Finding a given transverse speed of sound among crystals of three elements

Which of 9 crystals of three elements has a transverse speed of sound of 1.759 km/s, within 0.100 km/s? The transverse speed of sound is calculated with PBEsol in Quantum ESPRESSO 7.5, one candidate at a time. We start from earlier calculations of the volume per atom. The table gives it for every candidate.

\begin{tabular}{lr}
\hline
candidate & volume per atom (Å³) \\
\hline
Ca4TeS3 (Pm-3m) & 24.74 \\
YSc2N3 (P-3m1) & 12.17 \\
ScIn5N6 (P-4m2) & 15.19 \\
CsSnCl3 (cubic perovskite) & 33.68 \\
ScSbO4 (Cmmm) & 11.91 \\
Cd2TeSe (R3m) & 31.21 \\
Ga4As3P (P-43m) & 22.00 \\
YSc2N3 (Immm) & 12.23 \\
HfPtGe (half-Heusler) & 19.03 \\
\hline
\end{tabular}

We rely on a trend seen in crystals of three elements. There, the transverse speed of sound is mostly lower when the volume per atom is larger. The trend applies only to crystals of three elements.

We start with Ca4TeS3, which gives 3.335 km/s.

This is too high. The next candidate should have a larger volume per atom. CsSnCl3, at 33.68 Å³, gives 1.723 km/s.

Its result meets the target of 1.759 km/s. This crystal is the answer.